# Searching crystals of space group Cm that contain selenium for a chosen minimum direct gap

Candidate by candidate, LAK calculations in VASP 6.6.1 test 12 crystals of space group Cm that contain selenium for a minimum direct gap within 0.07 eV of 1.34 eV. All calculations start from crystal structures that PBEsol has already relaxed. The mean atomic mass of every candidate is already known, as the table below lists.

| candidate | mean atomic mass (u) |
|---|---|
| AlGa2InSe6 | 76 |
| BiSbTe2Se | 133 |
| Cd2Hg6SeS7 | 108 |
| Mg3Cd4Te6Se | 98 |
| Cd4Hg3Te6Se | 135 |
| CsRb3Se6 | 86 |
| Zn3CdHg2Se6 | 99 |
| Ge4PbTe3Se2 | 104 |
| Sn2Pb4Te3Se3 | 140 |
| Mg6Cd2SeS7 | 42 |
| Ge4Sn2Te3Se3 | 96 |
| Ta2BiPSe4O4 | 82 |

Among crystals of space group Cm that contain selenium, a higher mean atomic mass mostly goes with a smaller minimum direct gap, according to earlier results. The search uses this to pick its next candidate. For Cd2Hg6SeS7, the first candidate, the calculation returns 0.32 eV. The result falls short. The next candidate, AlGa2InSe6, has a lower mean atomic mass of 76 u and yields 1.43 eV. On a straight line, the target sits at a mean atomic mass around 79 u. We pick Ta2BiPSe4O4, whose mean atomic mass of 82 u comes closest, and obtain 2.05 eV. Ta2BiPSe4O4 goes the wrong way, which shows that the mean atomic mass alone does not decide the outcome. We carry on. To bring the value down, we try Ge4PbTe3Se2, with a mean atomic mass of 104 u, which is higher. It returns 0.49 eV. A linear estimate from the last two results points to a mean atomic mass near 92 u. The closest candidate left is Ge4Sn2Te3Se3, at 96 u, which yields 0.47 eV. The value for Ge4Sn2Te3Se3 moves the wrong way. Other factors besides the mean atomic mass are at work, so we keep searching. Since the value lies below the target, we choose CsRb3Se6 for its lower mean atomic mass, 86 u. Its result is 1.32 eV. The result meets the target of 1.34 eV, so this crystal is the answer.